# Search over the biaxial strain in the (111) plane for a specified density in V3Si (Pm-3n)

For V3Si (Pm-3n), we look for the biaxial strain in the (111) plane giving a density of 5.882 g/cm³, accepting results within 0.007 g/cm³. The calculations use PET-MAD-S 1.6 in UPET. Calculations can be carried out only at -0.5, 0, +0.5 and +1 %, so any answer is restricted to these settings.

The first run, at 0 %, gives 5.860 g/cm³. Because stretching a crystal usually lowers its density and the current value is too low, the workflow selects −0.5 % as the next setting. It returns 5.895 g/cm³. The workflow reports no suitable setting. The target, 5.882 g/cm³, falls between the results of the adjacent settings −0.5 % and 0 %, and neither is within the tolerance. −0.5 % is the closer, giving 5.895 g/cm³. A linear estimate puts the crossing at about −0.31 %.